## Finding a target band gap among crystals that contain nitrogen

Task: which of 11 crystals that contain nitrogen has a band gap of 3.21 eV, within 0.08 eV? We calculate the band gap with WC in Quantum ESPRESSO 7.5, one candidate at a time. Structure relaxation was a separate step. It used another method, PBEsol.

The table below lists the known mean atomic mass of each candidate.

| candidate | structure | mean atomic mass (u) |
|---|---|---|
| ScZr2N3 | Immm | 45 |
| Ge3N4 | P6_3/m | 39 |
| CrW3C2N2 | Fmm2 | 82 |
| Sc2InN3 | Immm | 41 |
| YIn3N4 | R-3m | 61 |
| Sc4GaN5 | R-3m | 32 |
| GaIn4N5 | R-3m | 60 |
| Si3Ge3N8 | Pm | 30 |
| In2PN | P3m1 | 69 |
| TaW3CN3 | P3m1 | 98 |
| TiTaNb2N4 | P4/mmm | 59 |

Which candidate comes next? For crystals that contain nitrogen, earlier results help. A higher mean atomic mass there mostly means a smaller band gap. The first candidate is In2PN. The calculation gives 0.00 eV. The result is too low. Next comes a crystal with a lower mean atomic mass. We take Si3Ge3N8 (30 u) and get 3.22 eV. This value is close enough to 3.21 eV. We have found our crystal.